We looked for the strain along a shortest lattice vector under uniaxial stress at which the work function of MoTe2 (single layer) comes to 4.111 eV, allowing a tolerance of 0.010 eV. Each run used PBE in CP2K 2026.2. Calculations are available only at the following settings: 0, +1.5, +3 and +6 %.

Starting from +1.5 %, the first result is 3.981 eV. The value is below the target. With only one point the direction is not yet known, so we tried 0 % next and got 3.877 eV. A straight line through the last two runs reaches the target at about +3.4 %. The nearest available setting is +3 %, which gives 4.028 eV. A straight-line estimate through the last two runs lands at about +4.6 %. Since +6 % is the nearest available setting, that was run next, giving 4.107 eV. This is within the tolerance of the target, so the search stops here after four runs.